# FeSbO3 (R3m): finding the strain along [0001] under uniaxial stress for a given effective hole mass

The task is to find the strain along [0001] under uniaxial stress at which FeSbO3 (R3m) has an effective hole mass of 1.690 mₑ, within 0.005 mₑ. The runs use PBE in VASP. Only the following settings are available: -1.5, -0.75, 0, +0.75 and +1.5 %.

The search begins at 0 %, with a result of 1.632 mₑ.

This is too low. One run does not show the direction. A second run at +1.5 % gives 1.590 mₑ.

From the last two runs, a straight line puts the target at about -2.07 %. At -1.5 % the value is 1.693 mₑ.

This lies within the tolerance. The search ends.

Below is every run from the text above, in the order of calculation.

| strain (%) | hole mass (mₑ) |
|---|---|
| 0 | 1.632 |
| 1.5 | 1.590 |
| -1.5 | 1.693 |